This section searches 11 films that contain bromine for one with a band gap of 3.581 eV, within 0.100 eV, calculating one candidate at a time with PBE in Quantum ESPRESSO. For each candidate, earlier calculations provide the mean nearest-neighbour distance:

| candidate | crystal structure | film | mean nearest-neighbour distance (Å) |
|---|---|---|---|
| CuTe2Br(010) | P2_1/c | 7.2 Å | 2.511 |
| ScV2BrN2(11-20) | P-6m2 | 6.2 Å | 2.045 |
| KScBr4(010) | Cmmm | 5.3 Å | 2.762 |
| Na5Br4Cl(100) | I4/mmm | 4.2 Å | 2.781 |
| WSBr(001) | F-43m | 10.1 Å | 2.485 |
| PbSbBrO2(100) | I4mm | 3.9 Å | 2.323 |
| Cs2BrCl(010) | C2/m | 7.7 Å | 3.518 |
| Sr2CuBr2O2(100) | I4/mmm | 4.0 Å | 2.369 |
| K2PtBr6(111) | Fm-3m | 12.2 Å | 2.735 |
| Nb4PBr(110) | P4mm | 7.1 Å | 2.597 |
| CsPbBr3(100) | I4/mcm | 16.6 Å | 3.089 |

Among films that contain bromine, a larger mean nearest-neighbour distance has mostly gone with a larger band gap in earlier results, and the search uses this as a guide. Starting with Nb4PBr(110), the calculation gives 0.000 eV. This is too low, so a crystal with a larger mean nearest-neighbour distance comes next: Cs2BrCl(010), whose mean nearest-neighbour distance is 3.518 Å. It gives 3.602 eV. That is close enough to 3.581 eV, so the search stops after two runs.